The target is a lattice parameter c of 6.47 Å for HfTi2SiO8 (Pmmm), with an accepted deviation of 0.01 Å. The required pressure is found from a series of PBE calculations in CP2K 2026.2. Only the settings 0, 2.5, 5 and 7.5 GPa are available for runs.

A first calculation at 5 GPa yields 6.50 Å. The next setting is 7.5 GPa, since the value so far is too high and pressure usually shortens the lattice parameters. The run with 7.5 GPa returns 6.47 Å. This is within the tolerance around the target of 6.47 Å, and the search is ended after two runs.